## TiNi2RuSi8 (P2/m) and pressure: a step-by-step search for a wanted lattice parameter c

This search asks which pressure gives TiNi2RuSi8 (P2/m) a lattice parameter c of 7.533 Å, with a tolerance of 0.006 Å. The answer comes from a series of calculations with PET-OMat-S in UPET. Only 0, 2, 4 and 6 GPa are available as settings for the runs, and any answer must be chosen from among them.

We begin with a first run at 0 GPa, which gives 7.610 Å. Since the result so far is too high and since pressure usually shortens the lattice parameters, the sensible next step is 2 GPa. Running it gives 7.577 Å. The last two runs define a straight line that crosses the target at around 4.7 GPa. At 4 GPa, the closest setting to that, the result is 7.547 Å. We moved the right way, but the target has not been reached yet. The next run, further on at 6 GPa, gives 7.518 Å. The search stops at this point because the target 7.533 Å falls between the results of the neighbouring settings 4 GPa and 6 GPa, and both lie outside the tolerance. The closer one is 4 GPa, giving 7.547 Å. Interpolating along a straight line between the two results places the target at about 5.0 GPa.